You wanted to know what share of As replaced by P brings the maximum zone-centre vibration frequency of BAs (wurtzite) to 737 cm⁻¹, give or take 5 cm⁻¹. I ran HSE06 calculations in the unnamed code to find out. Bear in mind that the only settings available for runs are 0, 25, 50, 75 and 100 %.

I started at 25 %, which gave 762 cm⁻¹.

Since the result is above the target and one run says nothing about the direction, I ran a second calculation at 0 %, which came to 734 cm⁻¹. That falls within the tolerance, so no further runs were needed.